For GaSe (single layer), we look for the biaxial strain in its plane that brings the electron affinity to 4.074 eV, allowing a deviation of 0.020 eV, and we do so by running PBEsol calculations in GPAW 26.7.0. In answering this, we are restricted to the settings at which a run can be made, namely -0.8, 0, +0.8 and +1.6 %.

Our first run is made at 0 % and returns 3.781 eV. Since the result is too low and one point does not reveal the direction, we try +1.6 % next and obtain 4.075 eV. Since this is within the tolerance of the target, the search ends at this point.